The question here is at which pressure the c-axis Drude plasma energy of Ti (P6/mmm) reaches 3.90 eV, within 0.03 eV. We answer it with PBEsol calculations in the unnamed plane-wave code. Only a fixed set of settings is available for runs, namely 0, 4, 8 and 12 GPa.

Starting at 0 GPa, we get 3.30 eV. With the first run at one end of the range and its value too low, the remaining choices all lie on one side. Running 8 GPa gives 3.71 eV. A linear estimate based on the last two runs lands at about 11.7 GPa. The run at the nearest setting, 12 GPa, gives 3.90 eV. That lands within the tolerance, so we are done after three runs.

Every run from the steps above, in order:

```
pressure (GPa)  c-axis Drude plasma energy (eV)
0                                          3.30
8                                          3.71
12                                         3.90
```